I wanted to know at which thickness of a film with (001) faces the band gap of PbF2 (Pnma) would come to 5.624 eV, within 0.002 eV. This was worked out with HSE06@PBE calculations in GPAW 26.7.0. Before these calculations, all structures had been relaxed with r2SCAN. For this question, the available settings were 3.8, 7.6, 11.5 and 15.3 Å, and each run used one of these values.

The search began at 7.6 Å, with a result of 5.713 eV. The value was above the target. Since one run could not show the direction, a second run was made at 11.5 Å, which gave 5.628 eV. The last step had not gone far enough, although the direction was correct. The next run, at 15.3 Å, gave 5.623 eV. Since this lay within the tolerance, no further runs were needed, and three runs had been made in total.